At which strain along [001] under uniaxial stress would the mean nearest-neighbour distance of HfWO4 (P4/mmm) come to 2.1249 Å, within 0.0006 Å? We answered this with PBEsol runs in VASP. The available runs covered -1.5, -0.75, 0, +0.75 and +1.5 % and no other settings.

The first run, at +1.5 %, gave 2.1368 Å. Because stretching a crystal usually moves its atoms apart, and the value so far was too high, we moved to +0.75 %. It gave 2.1336 Å. Following a straight line through the previous two runs to about -1.29 %, we ran at the nearest setting, -1.5 %, and obtained 2.1245 Å. The value was within the tolerance, which ended the search.